### Matching the volume per atom of Cu3Ag3Sn2 (Pmm2) to a goal through the pressure

Using MACE-MPA-0 in MACE 0.3.16, we look for the pressure that brings the volume per atom of Cu3Ag3Sn2 (Pmm2) to 17.03 Å³, with a tolerance of 0.07 Å³. The available settings are limited to 0, 2.5, 5 and 10 GPa.

Starting at 10 GPa, the result is 15.56 Å³. Our current value is too low, and pressure lowers the volume per atom. The search therefore moves to 2.5 GPa, which gives 16.57 Å³. From a straight line through the previous two runs, the estimate is about -0.9 GPa. The next run is at 0 GPa, as near to it as we can get, giving 17.06 Å³. This lies within the tolerance around the target of 17.03 Å³, and the search stops after three runs.